The task was to find the strain along [010] under uniaxial stress at which the density of Al5GaInAs7 (Cm) reached 4.148 g/cm³, within 0.004 g/cm³. This was answered with calculations using PBE in VASP. The available settings were -2, -1, 0, +1 and +2 %, and no runs were made at other values.

At -2 %, the first calculation gave 4.157 g/cm³. The result was too high, and it is known that stretching a crystal usually lowers its density. The search therefore moved to 0 %, which gave 4.113 g/cm³. The target lay between the results at -2 % and 0 %, so the next run was made at -1 %, between the two. It gave 4.135 g/cm³. The results for -2 % and -1 % lay on opposite sides of 4.148 g/cm³, and these two settings are next to each other in the list, so no further setting was left to try. Neither result was within the tolerance. The closest was -2 %, giving 4.157 g/cm³, and a straight-line estimate between them came to about -1.6 %.